### Finding the pressure at which CdSnS2 (P4mm) reaches a chosen lattice parameter c

For CdSnS2 (P4mm), the task is to find the pressure at which the lattice parameter c comes to 3.628 Å, give or take 0.010 Å. The runs were done with rev-vdW-DF2 in Quantum ESPRESSO 7.5. Keep in mind that we can only run the calculations at 0, 0.5, 1 and 2 GPa, so the answer has to be one of those settings.

Starting at 1 GPa, the value is 3.728 Å. The current result is too high, and pressure usually shortens the lattice parameters. Putting those two together, the next setting to try was 2 GPa. It gave 3.634 Å. That is within the tolerance, so the search stops here.